The aim was to identify which of 8 crystals with the antifluorite structure had an elastic constant C44 of 45.27 GPa within 2.00 GPa. Candidates were calculated one after the other with vdW-DF-cx in SIESTA. The following table lists the candidates together with their volume per atom, taken from earlier calculations.

| candidate | volume per atom (Å³) |
|---|---|
| Mg2Sn | 26.23 |
| Rh2P | 14.01 |
| Cd2Pb | 28.61 |
| Mg2Pb | 27.28 |
| Rh2Sb | 18.31 |
| In2Pb | 32.75 |
| Rh2Bi | 19.89 |
| Mg2Si | 21.75 |

Earlier results for crystals with the antifluorite structure showed that those with a larger volume per atom mostly had a lower elastic constant C44. This trend guided the choice of candidates.

The first candidate was Mg2Pb, with a calculated elastic constant C44 of 28.88 GPa.

The value lay below the target, and the search moved to a smaller volume per atom. The candidate Mg2Si, with a volume per atom of 21.75 Å³, gave 45.78 GPa.

This value fell within the tolerance, so the crystal was accepted and the search was concluded.